## Finding the biaxial strain in the (001) plane that gives Al5CuWMo (P4/mmm) a chosen volume per atom

I want to find the biaxial strain in the (001) plane at which Al5CuWMo (P4/mmm) has a volume per atom of 14.292 Å³, within 0.040 Å³. For this I use LDA in SIESTA 5.4.2. For this question I work with the settings -1.6, -0.8, 0, +0.8 and +1.6 % only, because those are the ones at which a run can be done.

I begin at −0.8 %, which gives 13.912 Å³.
I have a value that is too low. Because stretching a crystal usually gives it more volume, the next setting to try is +0.8 %, and it yields 14.265 Å³.
This is close enough to the target of 14.292 Å³, and the search ends after two runs.